# Finding the share of In replaced by Al at which In2O3 (C2/m) has the desired formation energy

For In2O3 (C2/m), the share of In replaced by Al is sought at which the formation energy equals -2.5427 eV/atom to within 0.0800 eV/atom. The calculations use SevenNet-l3i5 in SevenNet. Runs can be carried out at the following settings only: 0, 25, 50, 75 and 100 %.

The search begins at 100 %, with a result of -3.0105 eV/atom. Since the first run was made at an extreme setting and returned a value that was too low, the search can continue in one direction only. The next run used 50 % and gave -2.2719 eV/atom. By a linear estimate from the last two runs, the target lies near 68 %. The closest available setting, 75 %, gives -2.5958 eV/atom. This value meets the tolerance, and no further runs are needed.